The task is to find the pressure at which HfPbSO2 (P4/mmm) has a density of 8.653 g/cm³. A deviation of 0.040 g/cm³ is allowed. Each run uses PET-OMat-S in UPET. The runs are limited to 0, 3, 6, 9 and 12 GPa.

A first run at 9 GPa gives 9.056 g/cm³. The last result was too high. The next step follows from the fact that pressure raises the density. We therefore try 6 GPa. The run gives 8.872 g/cm³. By a straight line through the last two points, the target lies at about 2.4 GPa. We run at 3 GPa, the nearest setting. This gives 8.670 g/cm³. This value is close enough to the target. No further runs are needed.